**The minimum optical phonon frequency of crystals that contain gallium and a search for a target value**

Which of 11 crystals that contain gallium has a minimum optical phonon frequency of 79 cm⁻¹, within 5 cm⁻¹? I calculate the minimum optical phonon frequency with PBEsol in CP2K 2026.2, one candidate at a time. Earlier calculations give the bulk modulus of each candidate, listed in the table below.

```
candidate    structure  bulk modulus (GPa)
GaTlAsP            R3m                  60
GaN           wurtzite                 185
AlGaS3             R-3                  97
YAlGa2N4         P-42m                 158
Al3GaSb2As2       Fmm2                  58
AlGaIn2Sb4        P3m1                  45
GaAlSb2            R3m                  50
GaBAsP             R3m                 100
AlGa4As5           I-4                  67
Sc2AlGaS5O          Cm                  84
AlGaInSb3         P3m1                  43
```

Earlier results on crystals that contain gallium link a higher bulk modulus to a higher minimum optical phonon frequency in most cases, and I rely on that when picking candidates.

First I calculate AlGaIn2Sb4, which gives 28 cm⁻¹. The value falls short of the target, so I move to GaBAsP, whose bulk modulus of 100 GPa is higher. The calculation gives 106 cm⁻¹. From the last two results, a straight line suggests a bulk modulus near 81 GPa. I take Sc2AlGaS5O, the nearest of those left at 84 GPa, and obtain 77 cm⁻¹. That matches the target of 79 cm⁻¹, and I stop after three runs.